At which biaxial strain in the (0001) plane does the band gap of PbSb2O6 (P-31m) come to 2.520 eV, within 0.030 eV? Calculations with r2SCAN in VASP answer this. Runs are available only at the following settings: -4.5, -3, -1.5 and 0 %.

The first calculation is done at −3 % and comes out at 2.985 eV. The value is above the target, and a single run cannot tell the direction. A second run at 0 % gives 2.536 eV. This is close enough to 2.520 eV, so no further runs are needed.